Search for the share of Sn replaced by Si that brings the volume per atom of SnO2 (rutile) to 9.4 Å³, within 0.2 Å³, using rigid-ion Morse calculations in LAMMPS. We are restricted to 0, 25, 50, 75 and 100 %. Any other setting cannot be run.

Starting at 50 % gives 10.2 Å³.

Result above target, direction not yet known. A further run at 25 % gives 11.1 Å³.

The last two runs, joined by a straight line, meet the target at roughly 72 %. Using 75 %, the nearest available, gives 9.3 Å³.

9.3 Å³ at 75 % meets the target of 9.4 Å³. Done in three runs.

The runs, tabulated in the order they were performed:

| share replaced (%) | volume per atom (Å³) |
|---|---|
| 50 | 10.2 |
| 25 | 11.1 |
| 75 | 9.3 |